Using VASP 6.6.1 with r2SCAN, we determine the biaxial strain in the (001) plane at which the density of K3SiF7 (P4/mbm) comes to 2.967 g/cm³, allowing a tolerance of 0.006 g/cm³. Runs are limited to -2.25, -1.5, -0.75 and 0 %, and no intermediate settings are available.

The initial calculation at 0 % yields 2.892 g/cm³. Physically, stretching a crystal usually lowers its density. As the value so far is too low, the next run was made with -1.5 %, which yields 2.950 g/cm³. Drawing a straight line through the two most recent points gives about -1.94 % for the target. The closest setting we can use is -2.25 %, and it yields 2.978 g/cm³. No setting meets the tolerance. The target of 2.967 g/cm³ lies between the results for the neighbouring settings -2.25 % and -1.5 %, but neither is close enough. The closer of the two is -2.25 %, with 2.978 g/cm³, and a straight line between the two results reaches the target at about -1.96 %.